# Search for a given electron affinity in films that contain oxygen

Target: an electron affinity of 1.83 eV, within 0.20 eV, among 11 films that contain oxygen. Candidates are computed in turn with PBEsol in VASP.

The band gap of every candidate is known from earlier calculations and listed below.

| candidate | crystal structure | film | band gap (eV) |
|---|---|---|---|
| ZrO2(100) | – | 8 Å, O at the surface | 3.6 |
| AlIn2Cu3O6(010) | C2/m | 14.2 Å | 0.4 |
| SrTiO3(100) | I4/mcm | 8.2 Å | 2.4 |
| LaLuO3(001) | Pnma | 5.8 Å | 3.1 |
| GeSnO4(100) | Pmn2_1 | 7.7 Å | 0.5 |
| Sn3S2O4(001) | – | 8 Å, S at the surface | 0.8 |
| LuYO3(11-20) | P6_3/mmc | 7.3 Å | 2.6 |
| NbNO(010) | P2_1/c | 7.5 Å | 0.9 |
| Hf2Ti3O10(001) | – | 7 Å, Hf at the surface | 2.0 |
| LaCuO2(11-20) | R-3m | 3.8 Å | 2.4 |
| Ga3NO3(0001) | P6_3/m | 7.8 Å | 0.7 |

Among films that contain oxygen, those whose band gap is larger have mostly shown a smaller electron affinity in earlier results. The search uses this as a guide.

1. The search starts with NbNO(010), which gives 2.27 eV.
2. To come down, the next choice is Hf2Ti3O10(001), whose band gap of 2.0 eV is larger. It gives 2.63 eV.
3. Against the rule of thumb, Hf2Ti3O10(001) lands further from the target. The band gap alone does not decide the result, and the search continues. To come down, the next choice is LuYO3(11-20), whose band gap of 2.6 eV is larger. It gives 1.84 eV.

That matches the target of 1.83 eV, so this is the crystal sought, found after three runs.